Biaxial strain in the (010) plane as a means of setting the mean nearest-neighbour distance of MnB (Cmcm)

Using UPET and PET-OMat-S, a series of runs was performed on MnB (Cmcm) to locate the biaxial strain in the (010) plane at which its mean nearest-neighbour distance equals 1.962 Å within 0.002 Å. The setting may take the values -1.6, -0.8, 0, +0.8 and +1.6 % and no others.

The search begins at 0 %, where the result is 1.983 Å.

The result up to this point is too high. Given that stretching a crystal usually moves its atoms apart, the setting −1.6 % is taken next, and it gives 1.962 Å. The tolerance is satisfied with this run, which concludes the search after two runs.